Searching crystals of space group P-62m for a wanted longitudinal speed of sound

The aim here is to find, among 12 crystals of space group P-62m, one with a longitudinal speed of sound of 5.643 km/s to within 0.100 km/s. Each candidate is calculated in turn using MACE-MPA-0 in MACE 0.3.16. For reference, the following table lists the mean nearest-neighbour distance of each candidate, taken from earlier calculations.

| candidate | mean nearest-neighbour distance (Å) |
|---|---|
| TiTaWN3 | 2.05 |
| Ni2As | 2.37 |
| Ti3Ir3Si2Ge | 2.51 |
| Al6Sb5As | 2.75 |
| Ni6BAs2 | 2.23 |
| NiRu2 | 2.60 |
| Pd6SiGe2 | 2.52 |
| Ti3Co3Si2Ge | 2.42 |
| InPd5 | 2.83 |
| LaInAu | 3.04 |
| Zr3Al3Cu2Rh | 2.63 |
| FeMoB | 2.23 |

Looking at earlier results for crystals of space group P-62m, a larger mean nearest-neighbour distance usually comes with a lower longitudinal speed of sound. The search makes use of this.

1. Our first calculation, for Pd6SiGe2, yields 4.784 km/s.
2. Since the result is below the target, the next candidate should have a smaller mean nearest-neighbour distance. We pick Ni2As (2.37 Å), which gives 4.601 km/s.
3. This moves away from the target despite the rule of thumb, a reminder that the mean nearest-neighbour distance is only a rough guide. We continue with Ni2As set aside. With the result below the target, we try TiTaWN3, whose mean nearest-neighbour distance of 2.05 Å is smaller. Its result is 5.611 km/s.

This crystal fits the target of 5.643 km/s, which ends the search.